We look for a crystal with a bulk modulus of 80.95 GPa within 6.00 GPa among 13 crystals with the rock-salt structure. Each candidate gets its own MACE-MPA-0 calculation in MACE 0.3.16. Earlier calculations give the volume per atom of each candidate, as the following table lists.

| candidate | volume per atom (Å³) |
|---|---|
| TiO | 9.66 |
| MgSe | 20.80 |
| InN | 12.93 |
| EuS | 25.12 |
| InS | 22.57 |
| AsS | 19.16 |
| LaAs | 29.84 |
| LaBi | 37.18 |
| SiC | 8.55 |
| AsTe | 25.86 |
| ScBi | 27.29 |
| ThC | 19.06 |
| GdS | 22.19 |

Among crystals with the rock-salt structure, a larger volume per atom mostly goes with a lower bulk modulus, according to earlier results. This guides our choice of candidates.

1. We start with ThC, which gives 137.76 GPa.
2. That is too high, so we take a crystal with a larger volume per atom: ScBi, with 27.29 Å³. It gives 60.01 GPa.
3. A straight line through the last two results places the target at a volume per atom of about 25.07 Å³. Among the remaining candidates, EuS comes nearest, with 25.12 Å³, and gives 52.43 GPa.
4. The rule of thumb fails for EuS: its result moves away from the target. The volume per atom is not all that counts, and the search continues. We need a smaller volume per atom and take MgSe, with 20.80 Å³. It returns 62.24 GPa.
5. The result falls short of the target. Next comes AsS, whose volume per atom is smaller at 19.16 Å³, and it yields 75.32 GPa.

This meets the target 80.95 GPa, so this crystal is the one we look for. The search ends after five runs.